# Tuning the volume per atom of Al2Ga3InN6 (P3m1) by biaxial strain in the (0001) plane

At which biaxial strain in the (0001) plane does Al2Ga3InN6 (P3m1) have a volume per atom of 12.116 Å³? Tolerance 0.020 Å³. Runs use PET-OMAD-S in UPET 0.3.1. Settings are limited to 0, +0.75, +1.5 and +2.25 %. Other values cannot be run.

First run at +1.5 %: 11.981 Å³.

Value too low at this point. Stretching a crystal usually gives it more volume, so we try +2.25 % next. The run gives 12.109 Å³.

The result is within the tolerance. The search is finished after two runs.